The study searches 10 crystals that contain cadmium for one with an effective electron mass of 0.17 mₑ, within 0.01 mₑ. We compute the effective electron mass for one candidate after another, using PW91 in VASP. The crystal structures stem from an earlier PBEsol relaxation.

Each candidate already has a calculated band gap, shown in the table.

| candidate | band gap (eV) |
|---|---|
| MgZn3Cd2O6 (R3) | 0.7 |
| Cd5Te4S (R3m) | 0.4 |
| Zn6Cd2SeS7 (P3m1) | 1.4 |
| HfCd2SnO6 (Cm) | 1.6 |
| Cd5Te4Se (R3m) | 0.5 |
| Mg2Zn3CdO6 (R3) | 1.3 |
| ZnCd3Se4 (P3m1) | 0.7 |
| Cd10Te8SeS (Pm) | 0.4 |
| CdSnO3 (C2/m) | 0.9 |
| Ti2ZnCdO6 (R3) | 3.1 |

Earlier results for crystals that contain cadmium show that those with a larger band gap mostly have a larger effective electron mass. This guides the choice of candidates.

For HfCd2SnO6, the first candidate, we obtain an effective electron mass of 0.28 mₑ.

Too high. The next candidate, Zn6Cd2SeS7, has a smaller band gap (1.4 eV) and yields 0.16 mₑ.

Zn6Cd2SeS7 meets the target with 0.16 mₑ, after two runs.